At which biaxial strain in the (100) plane does the volume per atom of YSc2N3 (C2/m) come to 12.952 Å³, within 0.030 Å³? This is answered with calculations in Quantum ESPRESSO, using PBE. Runs can be carried out at 0, +1, +2 and +3 % and at no other settings.

The first setting tried is 0 %. The calculation gives 12.567 Å³. The last value was too low. It is known that stretching a crystal usually gives it more volume. We therefore try +1 %. With this setting the result is 12.764 Å³. The last two runs define a straight line. That line meets the target at about +2.0 %. The next run is at the nearest available setting, +2 %, and gives 12.960 Å³. This is within the tolerance of the target. The search stops here.